I wanted to know at which biaxial strain in the (100) plane the minimum direct gap of Sr2ZnN2 (I4/mmm) would come to 2.252 eV, within 0.010 eV. This was worked out with GLLB-SC calculations in GPAW. For the geometry, structures that had previously been relaxed with PBEsol were used. Runs were possible only at the settings -2, -1, 0, +1 and +2 %, so the calculations were limited to these values.

I started at 0 %, which gave 2.349 eV. The value was above the target. Since one run could not show the direction, a second run was made at −2 %, which gave 2.377 eV. The change moved away from the target, so I went to the other side, to +1 %. It gave 2.250 eV. This met the target of 2.252 eV within the tolerance, so the search was complete. By interpolating between the runs, I estimated that exactly 2.252 eV would be reached at about +0.98 %.